### A screen of crystals with the rock-salt structure for a given effective electron mass

The task is to find a crystal with an effective electron mass of 0.35 mₑ, within 0.01 mₑ. There are 13 crystals with the rock-salt structure to choose from. We calculate them one by one with PBE in Quantum ESPRESSO 7.5.

Earlier calculations give the band gap of each candidate. The table below lists them.

| candidate | band gap (eV) |
|---|---|
| MgS | 2.758 |
| LiI | 4.247 |
| NaI | 3.568 |
| PbS | 0.492 |
| AgCl | 0.919 |
| LiBr | 4.911 |
| KH | 3.435 |
| CsBr | 4.274 |
| RbBr | 4.192 |
| MgSe | 1.759 |
| NaBr | 4.059 |
| RbH | 2.921 |
| PbSe | 0.433 |

Earlier results hold a useful hint for crystals with the rock-salt structure. Those with a larger band gap tend to have a larger effective electron mass. So the band gap guides the search.

The first candidate is KH. Its effective electron mass comes out as 0.52 mₑ. The result is too high. A crystal with a smaller band gap should help. We choose AgCl, at 0.919 eV, and get 0.27 mₑ. The straight line through the last two results reaches the target at a band gap of about 1.724 eV, and MgSe (1.759 eV) is closest among those left. It gives 0.28 mₑ. This lies below the target. So we move to a larger band gap. MgS has 2.758 eV and gives 0.34 mₑ. This crystal meets the target of 0.35 mₑ. The search ends after four runs.